Finding a wanted shear modulus among crystals of space group Cc

We search 14 crystals of space group Cc for a shear modulus of 35.63 GPa within 4.00 GPa, computing one candidate at a time with PBEsol in the unnamed code. Earlier calculations give the volume per atom for every candidate. We collect these values in the following table.

```
candidate    volume per atom (Å³)
InCuSeS                    22.335
HfSiN2O                    15.104
ZrSiN2O                    15.318
In3AsP2                    26.277
Ge2SnC3                    13.132
GaIn2AsP2                  24.322
TiGeN2O                    15.415
AlGaTeS2                   25.038
BeCd2Se3                   23.646
ZnBeCdTe3                  27.610
Ge2SnN4                    12.440
Ge2SiN4                    10.715
MgAg2SnTe3S                29.891
TiSiN2O                    14.090
```

Past results for crystals of space group Cc guide the search. In these crystals a larger volume per atom mostly means a lower shear modulus.

First you compute ZnBeCdTe3 and get 23.44 GPa. That is too low, so the next candidate has a smaller volume per atom: AlGaTeS2, with 25.038 Å³. It gives 19.84 GPa. Contrary to the rule, AlGaTeS2 moves away from the target. So the volume per atom is only part of the picture, and the search goes on. Since the value falls short of the target, InCuSeS comes next, with a smaller volume per atom of 22.335 Å³. It gives 24.69 GPa. The last two points suggest, on a straight line, a volume per atom of roughly 16.238 Å³. Among the remaining crystals TiGeN2O is closest, at 15.415 Å³. Its result is 38.05 GPa. That matches the target of 35.63 GPa, and the search ends after four runs.